## Locating the biaxial strain in the (001) plane at which TiAlPt2 (P4/mmm) attains a given volume per atom

The aim here is to find the biaxial strain in the (001) plane for which TiAlPt2 (P4/mmm) has a volume per atom of 14.062 Å³, within 0.020 Å³, using SCAN calculations in VASP. Runs are limited to -3, -2, -1 and 0 %, and no intermediate settings are available.

We begin at 0 %, which gives 14.304 Å³. So far the value is too high. It is known that stretching a crystal usually gives it more volume. The search therefore moves to -1 %, which gives 14.207 Å³. The direction was correct, but the step was not large enough, so a run at -2 % follows. It yields 14.075 Å³. With this, the target of 14.062 Å³ is met within the tolerance, and the search stops here.